Choosing the pressure that gives Rh (fcc) its target shortest interatomic distance

Which pressure gives Rh (fcc) a shortest interatomic distance of 2.677 Å, within 0.001 Å? Runs with PBEsol in the unnamed code settle this. The runs are restricted to -2, -1, 0, 0.9, 2.1, 4.5, 9, 15, 22.5 and 30 GPa, and no other settings are available.

At 30 GPa the result is 2.600 Å.
At present the value is too low. It is known that pressure usually brings the atoms closer together, so the search moves to 4.5 GPa. This gives 2.660 Å.
A linear estimate from the last two runs puts the target near -2.72 GPa. We take the closest setting, -2 GPa, and obtain 2.679 Å.
A straight line through the two latest results meets the target near -1.32 GPa, so the next run is at -1 GPa: 2.676 Å.
That is close enough to the target, so we stop here.